Searching crystals of space group Pnma for a target electronic permittivity

Among 9 crystals of space group Pnma, we searched for one with an electronic permittivity of 3.78, within 0.20, calculating the electronic permittivity with PBEsol in the unnamed code for one candidate at a time.

The band gap of each candidate, known from earlier calculations, is listed below.

| candidate | band gap (eV) |
|---|---|
| SrH2 | 2.86 |
| SrF2 | 7.19 |
| CsSnCl3 | 3.02 |
| LaLuSe3 | 1.65 |
| BaH2 | 2.50 |
| CaH2 | 2.81 |
| CsSnBr3 | 2.25 |
| MgH2 | 1.71 |
| LaYSe3 | 1.67 |

For crystals of space group Pnma, earlier results indicated that the electronic permittivity was mostly lower when the band gap was larger. The choice of candidates followed this trend. The calculation for SrF2, the first candidate, yielded 2.46. The value lay below the target, and the search moved to a smaller band gap. The candidate CsSnCl3, with a band gap of 3.02 eV, gave 3.79. This crystal was accordingly the one sought, and no further candidates were examined after two runs.